Among 10 crystals of space group P4/mmm, a crystal with a Debye temperature of 392.68 K within 10.00 K is sought. The candidates are calculated one after another with SevenNet-l3i5 in SevenNet 0.13.0.

For all candidates the mean atomic mass is available beforehand, as given below.

| candidate | mean atomic mass (u) |
|---|---|
| ZrVC2 | 42 |
| NbCo2Ru | 78 |
| KRu2BiO6 | 55 |
| TiAlCo2 | 48 |
| Sr2SiGeO6 | 37 |
| NaLaZr2O6 | 44 |
| Ba2GePbO6 | 65 |
| Co5Pd | 67 |
| Mn2Ni5Pt | 75 |
| Ba2TiNbO6 | 51 |

Earlier results indicate that, within crystals of space group P4/mmm, the Debye temperature mostly falls as the mean atomic mass rises: those with a higher mean atomic mass have a lower Debye temperature. The search was directed on this basis.

A value of 372.85 K is found for the first candidate, Mn2Ni5Pt. To raise the result, a crystal with a lower mean atomic mass is selected: Co5Pd (67 u). Its calculation yields 391.81 K. The target of 392.68 K is reached within the tolerance, and the search was completed after two runs with this crystal.